Calculations with PBEsol in GPAW are made one candidate at a time to find which of 8 crystals of space group Pmm2 that contain oxygen has a minimum direct gap of 1.0 eV, within 0.1 eV. The formation energy of each candidate is known from earlier calculations and is listed below.

| candidate | formation energy (eV/atom) |
|---|---|
| SrZr2SnO6 | −2.937 |
| Ba2TaBiO6 | −2.461 |
| ScTaSn2O6 | −2.361 |
| ZrHfSn2O6 | −2.496 |
| SrZr2PbO6 | −2.947 |
| SrHfTiPbO6 | −2.875 |
| HfPbBi2O6 | −1.679 |
| Ba2ZrTiO6 | −3.276 |

Earlier results for crystals of space group Pmm2 that contain oxygen show that a higher formation energy mostly comes with a smaller minimum direct gap. This trend guides the choice of candidates.

First, Ba2TaBiO6 is calculated. Its minimum direct gap is 2.2 eV.

With the result too high, the search turns to a higher formation energy. HfPbBi2O6, with −1.679 eV/atom, gives 1.0 eV.

This lies inside the tolerance, which identifies this crystal as the one sought.